The goal is the pressure that brings the mean nearest-neighbour distance of AuCl3 (P2_1/c) to 2.296 Å, within 0.001 Å. We calculate with rev-vdW-DF2 in VASP. For this question, the data set offers runs at 0, 2, 4 and 8 GPa and nowhere else.

At 0 GPa, the first calculation yields 2.301 Å. So far the result is too high. Because pressure usually brings the atoms closer together, the next run uses 4 GPa and obtains 2.296 Å. This value falls within the tolerance of the target, so the search ends here after two runs.